# Finding the biaxial strain in the (001) plane that gives HfNb3O8 (Pmmm) the wanted density

The question here is at which biaxial strain in the (001) plane the density of HfNb3O8 (Pmmm) reaches 6.739 g/cm³, within 0.010 g/cm³. I answer it with calculations using PBEsol in VASP 6.6.1. Runs are possible only at the following settings: -0.8, 0, +0.8 and +1.6 %.

First run: at 0 %, the value is 6.822 g/cm³. So far the result is too high. It is known that stretching a crystal usually lowers its density. That points to +1.6 % as the next setting, and it gives 6.664 g/cm³. A straight line through the last two runs reaches the target at about +0.84 %. The nearest available setting is +0.8 %, which gives 6.742 g/cm³. The target of 6.739 g/cm³ is now met within the tolerance, so the search ends after three runs.